**Screening crystals with the Heusler structure for a specified maximum zone-centre phonon frequency without LO shift**

Among 10 crystals with the Heusler structure, one is sought whose maximum zone-centre phonon frequency without LO shift lies within 8 cm⁻¹ of 265 cm⁻¹. Each candidate is calculated in turn with optB88-vdW in VASP.

The volume per atom of each candidate is known from earlier calculations and is listed below.

| candidate | volume per atom (Å³) |
|---|---|
| LiRh2As | 13.14 |
| AlRu2Mo | 14.30 |
| TaW2Mo | 16.47 |
| Sr2AuAs | 27.52 |
| TiNbAl2 | 16.48 |
| Mg2AuAs | 18.88 |
| Al2CoPt | 13.28 |
| Ca2AuAs | 23.48 |
| Ba2AuAs | 31.54 |
| Al2CoNi | 11.82 |

The choice is guided by earlier results for crystals with the Heusler structure: in most of them, a larger volume per atom is accompanied by a lower maximum zone-centre phonon frequency without LO shift. The calculation of Sr2AuAs, as first candidate, yields 126 cm⁻¹. Too low. Moving to a smaller volume per atom, the search takes Mg2AuAs, whose volume per atom is 18.88 Å³, and obtains 211 cm⁻¹. The last two results, taken on a straight line, point to a volume per atom of about 13.39 Å³. The next candidate is therefore Al2CoPt (13.28 Å³), giving 314 cm⁻¹. Estimate (straight line through the last two results): volume per atom about 15.94 Å³. Nearest remaining: TaW2Mo (16.47 Å³). Result: 213 cm⁻¹. On a linear estimate the target corresponds to a volume per atom of about 14.83 Å³. Among those left, AlRu2Mo lies closest with 14.30 Å³. Its result is 299 cm⁻¹. Search concluded without a match. On the results so far and the selection rule, the sought crystal should have a volume per atom between 14.30 Å³ and 16.47 Å³, yet none of the remaining candidates falls within that interval. The closest value obtained was that of AlRu2Mo, at 299 cm⁻¹.